Tuning the minimum direct gap of Cs2SnI4BrCl (I4mm) through the biaxial strain in the (001) plane

At what biaxial strain in the (001) plane does the minimum direct gap of Cs2SnI4BrCl (I4mm) come to 0.902 eV, within a tolerance of 0.020 eV? This is settled by calculations at the r2SCAN level in VASP 6.6.1. Calculations are, however, available only at -1.5, 0, +1.5 and +3 %, so the answer must be drawn from these settings alone.

The calculation at 0 % returns 0.759 eV. The value falls short of the target. Since one run alone does not reveal the direction of change, a further calculation is performed at +3 %, yielding 1.009 eV.

A linear estimate from the last two points places the target near +1.7 %, so the next run is at +1.5 %, the closest setting available. It gives 0.890 eV. The result lies within the tolerance, so no further runs are needed.